Matching a chosen elastic constant C11 within crystals that contain palladium

The question is which of 9 crystals that contain palladium has an elastic constant C11 of 242.99 GPa, to within 8.00 GPa. The elastic constant C11 is calculated for one candidate at a time with MACE-MPA-0 in MACE.

The table below gives the formation energy of every candidate, taken from earlier calculations.

| candidate | formation energy (eV/atom) |
|---|---|
| BaPdSe3 (P6_3/mmc) | −0.9253 |
| ZnAlPd (half-Heusler) | −0.4170 |
| Zn2Ni3Pd3N2 (P4mm) | −0.0158 |
| SrPdO2 (P4/mmm) | −1.7159 |
| La3Pd3As4 (I-43d) | −1.0508 |
| NiPdGe (P3m1) | −0.3123 |
| LiPdSn2 (Heusler) | −0.3862 |
| Mg3Pd3P4 (P-43m) | −0.3949 |
| V6PdSi (Pm-3) | −0.3018 |

Among crystals that contain palladium, a higher formation energy has mostly gone with a higher elastic constant C11 in earlier results. The search uses this as a guide. The first candidate is LiPdSn2, and its elastic constant C11 comes out as 83.66 GPa. Below target, hence a candidate with a higher formation energy: Zn2Ni3Pd3N2, with −0.0158 eV/atom, giving 276.49 GPa. Above target, hence a candidate with a lower formation energy: V6PdSi, with −0.3018 eV/atom, giving 273.96 GPa. Since that is too high, NiPdGe is run next for its lower formation energy (−0.3123 eV/atom). It gives 208.02 GPa. Search ended with nothing in range. To reach 242.99 GPa, the crystal would need a formation energy somewhere between −0.3123 eV/atom and −0.3018 eV/atom, judging by the results so far and the rule we have followed. No untried candidate falls there. Best result: 273.96 GPa, for V6PdSi.